## Picking one of the crystals that contain carbon by its minimum direct gap

Our task is to find a crystal. It should have a minimum direct gap of 1.21 eV, within 0.10 eV. The candidates are 9 crystals that contain carbon, and we calculate them one by one with vdW-DF-C09 in SIESTA.

The next table shows one known value per candidate. It is the formation energy, taken from earlier calculations.

```json
[
  {"candidate": "Hf2CN4 (P-3m1)", "formation energy (eV/atom)": -1.428},
  {"candidate": "Si2CO6 (C2)", "formation energy (eV/atom)": -2.202},
  {"candidate": "Si4GeC5 (I-4m2)", "formation energy (eV/atom)": -0.105},
  {"candidate": "Si4SnC5 (I-4m2)", "formation energy (eV/atom)": 0.037},
  {"candidate": "SiC (wurtzite)", "formation energy (eV/atom)": -0.252},
  {"candidate": "SiC (R3m)", "formation energy (eV/atom)": -0.258},
  {"candidate": "NaCNO (R3m)", "formation energy (eV/atom)": -1.091},
  {"candidate": "SiC (P6_3mc)", "formation energy (eV/atom)": -0.259},
  {"candidate": "TiSi4C5 (I-4m2)", "formation energy (eV/atom)": -0.167}
]
```

The formation energy is a good guide here. For crystals that contain carbon, earlier results show that a higher formation energy mostly means a smaller minimum direct gap. We choose candidates with this in mind. Let us begin with SiC (P6_3mc). Its minimum direct gap is 3.29 eV. This result is too high. So we pick a crystal with a higher formation energy. We choose Si4GeC5, whose formation energy is -0.105 eV/atom. It gives 1.52 eV. The value lies above the target. The next candidate should have a higher formation energy. Si4SnC5 has 0.037 eV/atom, and it gives 1.17 eV. This is the crystal we were looking for. The search stops here.